### The volume per atom of crystals that contain lithium: locating a match

Among 11 crystals that contain lithium, which one has a volume per atom of 25.8 Å³ (within 0.6 Å³)? We compute candidates singly with rev-vdW-DF2 in VASP. We start from the known mean atomic mass of all candidates:

\begin{tabular}{lr}
\hline
candidate & mean atomic mass (u) \\
\hline
LiAsO2 (P4mm) & 28.46 \\
LiBiNF (P3m1) & 62.23 \\
LiCoPO4 (Pnma) & 22.98 \\
LiMg2P2 (I4/mmm) & 23.50 \\
LiGaI4 (P-4m2) & 97.38 \\
LiCoPO4 (R-3) & 22.98 \\
RbLiSe (P4/nmm) & 57.13 \\
Li2MgCuF6 (P4/mmm) & 21.57 \\
LiH2NO3 (P2\_1/c) & 10.14 \\
LiGa3 (Cu3Au type) & 54.03 \\
LiGaO2 (P4mm) & 27.17 \\
\hline
\end{tabular}

To choose candidates, we use a trend from earlier results: among crystals that contain lithium, a higher mean atomic mass mostly comes with a larger volume per atom.

A first calculation for LiH2NO3 yields 10.1 Å³. Since the value is too low, we choose RbLiSe, with a higher mean atomic mass of 57.13 u, and obtain 26.2 Å³. This meets the target 25.8 Å³, so this crystal is the one we look for. The search ends after two runs.